# Searching among crystals that contain zinc for a given minimum direct gap

Among 14 crystals that contain zinc, we look for one with a minimum direct gap of 2.2 eV, within 0.1 eV. The minimum direct gap is calculated with mBJ in VASP for one candidate after another. The crystal structures used here had been relaxed beforehand with PBE.

Each candidate's mean atomic mass is already available. The table below collects these values.

| candidate | mean atomic mass (u) |
|---|---|
| ZnCdTe2 (R3m) | 108.25 |
| MgZnTe2 (P3m1) | 86.22 |
| Zn2TeS (P-4m2) | 72.60 |
| MgZn2O3 (Cm) | 33.84 |
| ZnS (P6_3mc) | 48.72 |
| Zn2WMoO8 (I-4) | 44.88 |
| ZnSiO3 (Imm2) | 28.29 |
| ZnHgS2 (P3m1) | 82.52 |
| ZnBeO2 (P3m1) | 26.60 |
| ZnCd5Se5S (Pm) | 87.86 |
| LiZnP (half-Heusler) | 34.43 |
| ZnSO4 (Pnma) | 26.91 |
| Zn3CdO4 (P3m1) | 46.57 |
| MgZn2CdTe4 (Pm) | 97.23 |

To choose the next candidate, we use a trend seen in earlier results for crystals that contain zinc: where the mean atomic mass is higher, the minimum direct gap is mostly smaller.

1. Starting with ZnHgS2, we obtain 1.6 eV.
2. This is too low, so we turn to a crystal with a lower mean atomic mass: Zn2TeS, whose mean atomic mass is 72.60 u. It gives 2.1 eV.

This crystal meets the requirement, which completes the search.